For MgAlInO4 (R3m) I wanted the pressure at which the volume per atom reaches 11.22 Å³, within 0.02 Å³. I searched for it with PBE calculations in VASP. The settings are limited to 0, 1.5, 3 and 4.5 GPa, so any run has to use one of them.

At 0 GPa, the first run gave 11.52 Å³. At this point the result was too high. It is known that pressure lowers the volume per atom, and that told me which side to search on. The next setting was 3 GPa, with a result of 11.31 Å³.

Drawing a straight line through the last two results, I expected the target near 4.3 GPa. The closest setting I could use was 4.5 GPa, which gave 11.21 Å³. Since this lies within the tolerance, no further runs were needed. The search took three runs in total.